The aim is to find the biaxial strain in the (0001) plane at which the density of Ni4Si3Ge (R3) reaches 6.886 g/cm³, within 0.004 g/cm³. Calculations with PET-OMat-S in UPET are used to answer this. Runs can be performed at -1, -0.5, 0, +0.5 and +1 %, and at no settings in between.

The search begins at 0 %, with a result of 6.849 g/cm³.

At this point the result is too low. It is known that stretching a crystal usually lowers its density. This points the search toward -1 %, where the value is 6.888 g/cm³. The value is close enough to the target, and the search ends after two runs.